Controlling the density of Ga2In3Sb5 (R3m) through the biaxial strain in the (0001) plane

The question addressed here was at which biaxial strain in the (0001) plane the density of Ga2In3Sb5 (R3m) would equal 5.34 g/cm³ to within 0.01 g/cm³. It was answered with MACE-MPA-0 calculations in MACE 0.3.16. The grid of settings comprised -1.5, -0.75, 0, +0.75 and +1.5 % only.

Starting at −1.5 %, we obtained 5.52 g/cm³. The result was too high. It is known that stretching a crystal usually lowers its density. The search therefore moved to −0.75 %, and this run gave 5.46 g/cm³.

From the last two points, a linear estimate put the target at roughly +0.75 %. The closest setting, +0.75 %, was used next and gave 5.34 g/cm³. The search was thus concluded at +0.75 %, with a value of 5.34 g/cm³ after three runs.